Which of 9 crystals that contain tantalum has a formation energy of -1.04 eV/atom, within 0.05 eV/atom? We answer this by calculating the formation energy of one candidate after another with PET-OMat-S in UPET. The mean nearest-neighbour distance of each candidate is known from earlier calculations and is listed below.

```
candidate  structure  mean nearest-neighbour distance (Å)
HfTaNbN3        I4mm                                2.182
HfTaNb2N4      P-6m2                                2.221
CaMgTa2N4      I-4m2                                2.208
TaNbMo2P4       Pmm2                                2.495
TaNbRu9W        P3m1                                2.723
TaAlN         P4/nmm                                2.348
Ta2Mo3          R-3m                                2.750
Ta5W2C7         R-3m                                2.209
Ta3Ga           Cmmm                                2.783
```

Earlier results for crystals that contain tantalum link a larger mean nearest-neighbour distance to a higher formation energy in most cases, and the candidates are chosen accordingly.

For TaNbMo2P4, the first candidate, the formation energy comes out as -0.79 eV/atom. This is above the target, so a crystal with a smaller mean nearest-neighbour distance is next: TaAlN, with 2.348 Å. It gives -0.61 eV/atom. Contrary to the rule of thumb, TaAlN moved the result away from the target. The mean nearest-neighbour distance thus does not determine the outcome alone, and the search goes on. To lower the result, we select CaMgTa2N4, with a smaller mean nearest-neighbour distance of 2.208 Å. Its value is -1.07 eV/atom. This matches the target of -1.04 eV/atom, so the search ends with this crystal.